Which of 11 crystals of space group P1 has a band gap of 1.637 eV, within 0.200 eV? The band gap is computed one candidate at a time with HSE03 in VASP 6.6.1. Relaxation was done separately, with PBEsol. The table gives the mean atomic mass, known beforehand for all candidates.

<table>
<tr><th>candidate</th><th>mean atomic mass (u)</th></tr>
<tr><td>ZrHfTi2O8</td><td>41</td></tr>
<tr><td>SnO2</td><td>50</td></tr>
<tr><td>ZrTi2Si3O12</td><td>26</td></tr>
<tr><td>ZrHf2Si3O12</td><td>40</td></tr>
<tr><td>ZrSi3Sn2O12</td><td>34</td></tr>
<tr><td>PdPtTeSeS2</td><td>95</td></tr>
<tr><td>TiSi2GeN4O2</td><td>26</td></tr>
<tr><td>W2MoTeO12</td><td>49</td></tr>
<tr><td>AlGa6InAs4P4</td><td>61</td></tr>
<tr><td>ZrTiSi2N4O2</td><td>28</td></tr>
<tr><td>ZrNb2Si3O12</td><td>31</td></tr>
</table>

The choice uses a trend from earlier results for crystals of space group P1: where the mean atomic mass is higher, the band gap is mostly smaller. First up: ZrHfTi2O8, giving 3.831 eV. Since the value is too high, the next candidate is AlGa6InAs4P4, whose mean atomic mass is higher (61 u). Result: 1.776 eV. It matches 1.637 eV, which ends the search after two runs.